The question was at which pressure the band gap of CsInCl4 (P4_2/nmc) would be 3.472 eV, with a tolerance of 0.020 eV. It was answered by runs with PBEsol in VASP 6.6.1. The runs were restricted to the following settings: 0, 2, 4 and 8 GPa.

The first run, at 8 GPa, gave 3.367 eV.

The first run, at an extreme setting, had fallen short of the target. With only one direction open, 2 GPa came next. Its result was 3.567 eV.

A straight line through the last two runs reached the target at about 4.9 GPa. The nearest available setting, 4 GPa, gave 3.468 eV.

The result lay within the tolerance around the target of 3.472 eV, so no further run was made.